Using VASP with r2SCAN, we calculate the maximum gap near the Fermi level of 12 point defects in crystals that contain aluminium, one at a time, looking for a value of 1.96 eV within 0.07 eV.

The following table gives the distance to the site's neighbours for each candidate, as found in earlier calculations.

| candidate | crystal structure | defect | mean distance to neighbours (Å) |
|---|---|---|---|
| NaAlTeS | Pmm2 | Bi-doped, cell of 32 atoms | 2.690 |
| Al2GaInSb4 | Cm | Pb-doped, cell of 32 atoms | 2.945 |
| Al3As2P | I-4m2 | Ge-doped, cell of 30 atoms | 2.486 |
| Al2BP3 | P3m1 | Cd-doped, cell of 24 atoms | 2.470 |
| Al6AsP5 | Cm | Si-doped, cell of 36 atoms | 2.426 |
| Sc4AlN5 | I4/m | Ti-doped, cell of 30 atoms | 2.146 |
| AlGa2InAs4 | Pm | Si-doped, cell of 32 atoms | 2.418 |
| Al2CdS4 | I-4 | Ge-doped, cell of 35 atoms | 2.405 |
| AlBAs2 | Cm | Hg-doped, cell of 32 atoms | 2.587 |
| AlGaO3 | R32 | 16.7% F | 2.188 |
| AlGaIn2P4 | P-4m2 | Hg-doped, cell of 32 atoms | 2.542 |
| AlGa6As5P2 | R3m | 16.7% Se | 2.570 |

For point defects in crystals that contain aluminium, previous calculations suggest that as the distance to the site's neighbours rises, the maximum gap near the Fermi level tends to fall. We choose the next candidate on that basis.

Our first candidate, Ge-doped Al3As2P, gives 1.70 eV. To bring the value up, we pick a crystal with a smaller distance to the site's neighbours: Ge-doped Al2CdS4, at 2.405 Å. This gives 1.97 eV. The target of 1.96 eV is met within the tolerance, so this is the crystal we wanted.